**On the choice of share of Rb replaced by Cs that gives RbH (rock salt) a desired density**

The question here is at which share of Rb replaced by Cs the density of RbH (rock salt) reaches 2.77 g/cm³, within 0.04 g/cm³, and calculations with PBEsol in VASP 6.6.1 are used to answer it. Runs are possible at no settings other than 0, 25, 50, 75 and 100 %, so the question can be answered only to within the spacing of this set.

We begin at 75 %, where the calculation gives 3.41 g/cm³. As the result is too high and one run is not enough to tell the direction, we try 100 % next, which gives 3.62 g/cm³. Since the last change took the result further from the target, the next setting, 50 %, lies on the opposite side. It yields 3.19 g/cm³. A straight line through the last two runs reaches the target at about 1 %. The nearest available setting is 0 %, which gives 2.76 g/cm³. This meets the target 2.77 g/cm³ within the tolerance, which concludes the search after four runs.